The aim of this part of the work was to locate the biaxial strain in the (111) plane for which the maximum zone-centre phonon frequency without LO shift of C (diamond) equals 1317.0 cm⁻¹ within a tolerance of 2.0 cm⁻¹. The calculations were carried out with PBE in CP2K. Since runs are possible only at -1, -0.5, 0, +0.5 and +1 %, the answer is restricted to these values.

The first calculation, at +0.5 %, gives 1299.1 cm⁻¹.

This value is too low, and since a single run does not show in which direction to proceed, a second calculation was performed at 0 %, giving 1301.0 cm⁻¹.

Because the value moved towards the target but fell short, we went on to -1 %, where the calculation yields 1335.4 cm⁻¹.

From a linear estimate through the previous two runs, the target should lie at about -0.47 %. The closest setting that can be used is -0.5 %, and it gives 1318.3 cm⁻¹.

The result is thus within the tolerance, and the search concluded after four runs in total.